The task is to find one of 11 sheets that contain zirconium whose ionisation energy is 6.417 eV, within 0.040 eV. The ionisation energy is obtained from calculations with LDA in Quantum ESPRESSO, made for a single candidate at a time. The crystal structures used here had been relaxed beforehand with PBE+D3(BJ).

For each of the candidates, the band gap has been determined in previous calculations. The values are as follows.

| candidate | form | band gap (eV) |
|---|---|---|
| ZrHfN2Cl2 | single layer | 2.060 |
| ZrSeS | turned 180°, S over S | 0.461 |
| Zr3HfSe8 | single layer | 0.317 |
| ZrHfSe4 | 2 layers | 0.240 |
| ZrS2 | 5 layers | 0.707 |
| ZrNCl | 2 layers | 1.791 |
| ZrHf3Se4S4 | single layer | 0.529 |
| ZrSe2 | single layer | 0.312 |
| ZrHf2S6 | single layer | 1.049 |
| ZrBrN | turned 180°, Br over N | 1.500 |
| ZrHfS4 | 4 layers | 0.849 |

In earlier results for sheets that contain zirconium, the band gap and the ionisation energy have mostly risen together, so that a larger band gap points to a higher ionisation energy. This serves as a guide for the search.

1. The search starts with ZrSeS, and the result is 5.983 eV.
2. Being too low, this points towards a larger band gap. The candidate ZrHf2S6, with a band gap of 1.049 eV, gives 6.540 eV.
3. A straight line through the last two results puts the target at a band gap of about 0.919 eV. Of the candidates left, ZrHfS4 comes nearest, with 0.849 eV, and it gives 6.488 eV.
4. Taking the last two results as lying on a straight line, one expects the target near a band gap of 0.576 eV. We therefore calculate ZrHf3Se4S4, whose band gap of 0.529 eV is the closest left, and obtain 5.973 eV.
5. The last two results, read as a straight line, place the target at a band gap of about 0.805 eV. This points to ZrS2, the nearest of the remaining candidates at 0.707 eV, which gives 6.421 eV.

That agrees with 6.417 eV within the tolerance, so this crystal is the one we were looking for.